## The biaxial strain in the (100) plane at which BaO2 (I4/mmm) reaches a chosen mean nearest-neighbour distance

The aim of this search is to find the biaxial strain in the (100) plane at which the mean nearest-neighbour distance of BaO2 (I4/mmm) reaches 1.850 Å, within 0.002 Å. The question is answered with PBEsol calculations in VASP. For this question, the available settings are -1.6, -0.8, 0, +0.8 and +1.6 %. Runs at any setting in between cannot be made.

The initial run is made at +0.8 % and gives 1.875 Å. So far the value is too high. Since stretching a crystal usually moves its atoms apart, the next setting should lie on the side that corrects this, and 0 % was chosen. It gave 1.865 Å. The last step went in the right direction but not far enough, so the next run is made further on, at −1.6 %. It gives 1.844 Å. A linear estimate from the last two points puts the target at roughly −1.14 %. The next run is therefore made at −0.8 %, the nearest available setting, and gives 1.854 Å. The closest result is that of −0.8 %, with 1.854 Å. It belongs to one of the two neighbouring settings −1.6 % and −0.8 %, whose results enclose the target of 1.850 Å without either falling within the tolerance. A straight line between them reaches the target at about −1.12 %.

The following table gathers the runs described above and gives them in the order in which they were done.

| strain (%) | mean nearest-neighbour distance (Å) |
|---|---|
| 0.8 | 1.875 |
| 0 | 1.865 |
| −1.6 | 1.844 |
| −0.8 | 1.854 |